We determine the biaxial strain in the (100) plane at which the density of Si3Ge3SnC (Cm) reaches 4.488 g/cm³, within 0.005 g/cm³, using PBEsol calculations in GPAW 26.7.0. Calculations are available only at 0, +0.5, +1 and +1.5 %.

The calculation at 0 %, the starting point, gives 4.564 g/cm³. The value so far is too high. Since stretching a crystal usually lowers its density, the next run used +0.5 %, which gave 4.528 g/cm³.

A straight line through the two most recent points meets the target near +1.06 %. The run at +1 %, the nearest possible setting, yields 4.491 g/cm³. With this, the search for 4.488 g/cm³ is complete after three runs.